A target band gap among crystals of space group Pmm2 that contain arsenic

Which of 8 crystals of space group Pmm2 that contain arsenic has a band gap of 1.541 eV, within 0.060 eV? We calculate the band gap one candidate at a time with LAK in VASP. The geometries were taken from an earlier relaxation with r2SCAN.

Here are the candidates with their known mean atomic masses:

| candidate | mean atomic mass (u) |
|---|---|
| AlIn5As4N2 | 77.4 |
| Al2SbAs | 62.7 |
| Ga2SbAs | 84.0 |
| Al5GaAs6 | 54.5 |
| TaNbAs2 | 105.9 |
| AlIn5Sb2As4 | 95.4 |
| LaYRh2As2 | 97.2 |
| In4SbAsP2 | 89.7 |

For crystals of space group Pmm2 that contain arsenic, earlier results show that the band gap is mostly smaller where the mean atomic mass is higher. We let this guide the search.

First up is AlIn5As4N2, which gives 0.000 eV.

That's too low, so next is a crystal with a lower mean atomic mass: Al5GaAs6, at 54.5 u. It gives 2.112 eV.

The linear estimate from the last two results points to a mean atomic mass near 60.7 u. The nearest remaining crystal is Al2SbAs (62.7 u), which gives 1.556 eV.

That matches the target within the tolerance. This crystal is the one we were looking for.